Films that contain barium screened by electron affinity

Target: an electron affinity of 1.63 eV ± 0.06 eV. Candidates: 13 films that contain barium. Method: HSE06@PBE, GPAW 26.7.0, one candidate per run. Structural relaxation preceded these calculations and was done with PBEsol.

The band gap of each candidate is known from earlier calculations and is listed below.

```
candidate,crystal structure,film,band gap (eV)
BaCa2S3(11-20),P-3m1,8.3 Å,3.29
BaPbTe2(110),–,"10 Å, Pb at the surface",1.25
Ba2LaTaO6(010),C2/m,9.1 Å,3.59
Ba2ZnO3(001),C2/c,18.7 Å,3.95
BaTe(110),–,"10 Å, Ba at the surface",2.25
BaGa2As2(010),P2_1/c,19.7 Å,1.42
Ba3Ca2S5(110),–,"11 Å, Ca at the surface",2.54
BaSiN2(001),Cmce,3.8 Å,2.40
BaTa2O6(100),Pbam,9.1 Å,4.68
BaCl2(001),Pnma,4.7 Å,7.13
BaSrI2F2(010),P2_1/m,6.8 Å,4.95
BaSn2PbS4(010),–,"12 Å, Pb at the surface",2.41
BaP2C(10-10),R-3m,4.5 Å,1.96
```

Within films that contain barium, the band gap and the electron affinity have so far tended to move in opposite directions, those with a larger band gap mostly having a smaller electron affinity. This informs the selection.

First to be calculated is Ba2LaTaO6(010), with 2.58 eV. This is too high, so a crystal with a larger band gap is taken next: BaTa2O6(100), with 4.68 eV. It gives 2.36 eV. The result exceeds the target. The next candidate therefore has a larger band gap: BaCl2(001) (7.13 eV), which gives 1.64 eV. The crystal sought has thus been found, and the search is complete.